# Data on W3Mo (R-3m): Fermi velocity versus biaxial strain in the (11-20) plane

The search described below seeks the biaxial strain in the (11-20) plane at which W3Mo (R-3m) has a Fermi velocity of 7.512 ×10⁵ m/s, within 0.030 ×10⁵ m/s, with every run done with PBE in CP2K. Runs are available at 0, +1.2, +2.4 and +3.6 % and at no other settings, which means the setting in question can only be one of these.

The first run, at 0 %, gives 7.640 ×10⁵ m/s.

The first run sat at one end of the available settings, and its value came out too high. That left settings on one side only, so the search moved to +2.4 %, which gave 7.331 ×10⁵ m/s.

Drawing a straight line through the two most recent points puts the target at roughly +1.0 %, and the run at +1.2 %, the nearest available setting, yields 7.516 ×10⁵ m/s.

That is close enough to 7.512 ×10⁵ m/s to fall within the tolerance, and no further runs were needed.